I search 10 crystals of two elements for a minimum direct gap of 2.953 eV, allowing 0.200 eV. One candidate at a time, I compute the minimum direct gap with mBJ in VASP. I did not relax the structures again, as this had been done beforehand with r2SCAN. Known in advance is the mean atomic mass of each candidate, as follows.

| candidate | structure | mean atomic mass (u) |
|---|---|---|
| Ga4Cl7 | R-3m | 48 |
| SiO2 | fluorite | 20 |
| NaN3 | R-3m | 16 |
| NaN3 | C2/m | 16 |
| SiGe | zinc blende | 50 |
| In2O3 | Ia-3 | 56 |
| SiGe | wurtzite | 50 |
| ZrO2 | Pnma | 41 |
| GeO2 | P6_222 | 35 |
| Si2Sn | I-4m2 | 58 |

Earlier results for crystals of two elements show that those with a higher mean atomic mass mostly have a smaller minimum direct gap. I use this to choose the next candidate. For SiO2, my first candidate, I obtain 3.963 eV. To bring the value down I need a higher mean atomic mass, so I calculate GeO2 (35 u) and find 6.063 eV. The value for GeO2 moved the wrong way. The mean atomic mass is clearly not the only thing that counts, and I continue. To bring the value down I need a higher mean atomic mass, so I calculate Si2Sn (58 u) and find 0.884 eV. Since that falls short, I pick ZrO2, with the lower mean atomic mass of 41 u. Its result is 5.275 eV. The value is too high, so the next candidate is In2O3, with a higher mean atomic mass of 56 u. It yields 3.057 eV. This is the crystal I was looking for, found after five runs.